We looked for a formation energy of -0.47 eV/atom, within 0.10 eV/atom, among 12 crystals of space group I-4m2. One candidate at a time was calculated with LDA in GPAW 26.7.0. Previous calculations give the volume per atom of all candidates. They are summarised in the table that follows.

```
candidate	volume per atom (Å³)
ZrHfO4	13.64
Al2BP3	16.94
ZrHfGe2O8	11.42
Sc2SeO2	15.35
GeBi2Te4	31.42
GeBi2S4	23.30
GaSb	22.19
AlIn2Sb2As	29.53
GeBiSbTe4	30.79
LaYV2O8	13.55
GeBi2Se4	26.16
BeCd2Te2S	25.67
```

Among crystals of space group I-4m2, a larger volume per atom mostly goes with a higher formation energy, according to earlier results. We use this to guide the search.

GeBiSbTe4 was calculated first and gave a formation energy of -0.01 eV/atom. Since the value was above the target, we chose a crystal with a smaller volume per atom. The choice was AlIn2Sb2As, at 29.53 Å³, which gave -0.14 eV/atom. Drawing a straight line through the last two results gives a volume per atom of about 26.33 Å³ for the target. We chose GeBi2Se4, at 26.16 Å³, and obtained -0.22 eV/atom. A linear estimate from the last two results places the target near a volume per atom of 15.63 Å³. The closest remaining candidate is Sc2SeO2 (15.35 Å³), which gave -3.05 eV/atom. From the last two results, a linear estimate puts the target at a volume per atom of roughly 25.21 Å³. Among those left, BeCd2Te2S is nearest with 25.67 Å³. It yielded -0.43 eV/atom. It is therefore the crystal that was looked for. The search required five runs.